This part of the report searches 12 crystals that contain gold for one with a heat capacity at 300 K of 25.5 J/(K·mol of atoms), within 0.1 J/(K·mol of atoms), and the heat capacity at 300 K of each candidate is calculated in turn with PET-OMAD-S in UPET. Each candidate is listed below together with its mean atomic mass, which was known in advance.

```json
[
  {"candidate": "Li2AuSn", "structure": "F-43m", "mean atomic mass (u)": 82.39},
  {"candidate": "Li3Au", "structure": "Fm-3m", "mean atomic mass (u)": 54.45},
  {"candidate": "ZnNiAu2", "structure": "P4/mmm", "mean atomic mass (u)": 129.50},
  {"candidate": "Mg4Ag3Au", "structure": "Im-3m", "mean atomic mass (u)": 77.22},
  {"candidate": "CaAuSb", "structure": "half-Heusler", "mean atomic mass (u)": 119.60},
  {"candidate": "Li2InAu", "structure": "F-43m", "mean atomic mass (u)": 81.42},
  {"candidate": "Sc3AuRh2", "structure": "P-3m1", "mean atomic mass (u)": 89.61},
  {"candidate": "ScAu2", "structure": "I4/mmm", "mean atomic mass (u)": 146.30},
  {"candidate": "Cu6AuPd", "structure": "Fm-3m", "mean atomic mass (u)": 85.58},
  {"candidate": "CuAu3", "structure": "Cu3Au type", "mean atomic mass (u)": 163.61},
  {"candidate": "NaAu2", "structure": "cubic Laves", "mean atomic mass (u)": 138.98},
  {"candidate": "ZrInAu2", "structure": "Heusler", "mean atomic mass (u)": 150.00}
]
```

Earlier results for crystals that contain gold show that those with a higher mean atomic mass mostly also have a higher heat capacity at 300 K, and this trend was used to guide the choice of candidates. The search begins with NaAu2, for which the calculation gives 24.8 J/(K·mol of atoms). This is too low, so the next candidate should have a higher mean atomic mass: ZrInAu2, with a mean atomic mass of 150.00 u, which gives 25.2 J/(K·mol of atoms). According to a straight line through the last two results, a mean atomic mass of about 158.27 u should meet the target. The closest of the remaining crystals is CuAu3, with 163.61 u, which gives 25.5 J/(K·mol of atoms). Since this result lies within the tolerance, this crystal is the one being looked for, and the search was complete after three runs.